Finding the biaxial strain in the (110) plane that gives NaNbO3 (P4/mbm) the wanted band gap

For NaNbO3 (P4/mbm), I searched for the biaxial strain in the (110) plane that gives a band gap of 1.551 eV, within 0.006 eV. The runs used PBE in VASP. The settings available to me are -1, 0, +1 and +2 %, and nothing in between.

The first run, at −1 %, gives 1.682 eV. Since the first run already used a setting at the end of the range, there was nowhere to go but back. Its value had been too high. I moved to +1 %. That run gives 1.606 eV. A straight line through the last two runs reaches the target at about +2.4 %. The nearest available setting is +2 %, which gives 1.553 eV. That result meets the target within the tolerance. No further runs are needed.